# A target electron affinity among sheets that contain sulfur

We search 9 sheets that contain sulfur for an electron affinity of 5.31 eV, within 0.07 eV, running PBE+D3(BJ) in the unnamed plane-wave code for one candidate at a time. From earlier calculations, the mean nearest-neighbour distance of each candidate is already known:

```
candidate           form  mean nearest-neighbour distance (Å)
Nb2SeS3Br4      3 layers                               2.4289
SnS2            2 layers                               2.5838
Bi4Te3S3        2 layers                               2.8700
ZrSnS4      single layer                               2.5608
Pt3Se4S2    single layer                               2.4498
Hf3Se5S         2 layers                               2.6240
W2Se3S      single layer                               2.4707
SiS2            2 layers                               2.1394
MoS2            2 layers                               2.4010
```

Among sheets that contain sulfur, a larger mean nearest-neighbour distance has mostly gone with a larger electron affinity in earlier results, and this guides which candidate we try. For SiS2, the first crystal calculated, the electron affinity is 3.25 eV. Because the result is too low, SnS2 is calculated next. Its mean nearest-neighbour distance of 2.5838 Å is larger, and it yields 5.28 eV. That matches the target within the tolerance. This crystal is the one we were looking for.